# Picking a crystal from crystals of two elements by its bulk modulus

The task is to pick out, among 12 crystals of two elements, one with a bulk modulus of 107.5 GPa, within 6.0 GPa. Each candidate is calculated in turn with PBEsol in VASP.

Each candidate's mean nearest-neighbour distance has been calculated before, and those values are collected below.

| candidate | structure | mean nearest-neighbour distance (Å) |
|---|---|---|
| NbV | P4/mmm | 2.679 |
| V2In | I4/mmm | 2.606 |
| BaCd | CsCl type | 3.591 |
| Al4Ag | I4/mmm | 2.815 |
| MoPb2 | P6_422 | 2.956 |
| BaS | rock salt | 3.165 |
| GaFe3 | Cu3Au type | 2.544 |
| CuS2 | Pa-3 | 2.154 |
| Si2Ge | I-4m2 | 2.382 |
| CsBi | P4/mmm | 3.528 |
| SnS | Pnma | 2.628 |
| Al2Cu | Cmcm | 2.671 |

Past results for crystals of two elements suggest that a larger mean nearest-neighbour distance mostly comes with a lower bulk modulus. The search leans on that tendency when picking candidates. To start with, BaS is calculated and gives 46.5 GPa. The result falls short, which calls for a crystal with a smaller mean nearest-neighbour distance. The choice falls on NbV, at 2.679 Å, and the calculation gives 185.9 GPa. Joining the last two results with a straight line points to a mean nearest-neighbour distance of about 2.952 Å. Among those still untried, MoPb2 (2.956 Å) is nearest, and its result is 106.0 GPa. The result sits close enough to the target to settle the matter, and the search ends with this crystal after three runs.